Which of 11 crystals of space group R3 had a mean nearest-neighbour distance of 2.043 Å, within 0.010 Å? We calculated one candidate after another with SevenNet-l3i5+D3(BJ) in SevenNet 0.13.0.

Each candidate's mean atomic mass, known beforehand, is listed here.

```
candidate      mean atomic mass (u)
ScIn3O6                          49
TiZn2SnO6                        39
Sc3SbO6                          35
AlGaIn2S6                        52
YAlGaInO6                        40
ScGaIn2O6                        44
Y2Al3GaIn2O12                    38
La5ScO9                          59
HfZn2PbO6                        61
Mg2TiSiO6                        22
Mg2HfTiO6                        37
```

Earlier results for crystals of space group R3 showed that those with a higher mean atomic mass mostly had a larger mean nearest-neighbour distance, and this guided the choice. We started with YAlGaInO6, which gave 1.997 Å. Since the result was too low, we chose ScGaIn2O6, with a higher mean atomic mass of 44 u. It gave 2.042 Å. With this result the crystal was identified, and the search was complete.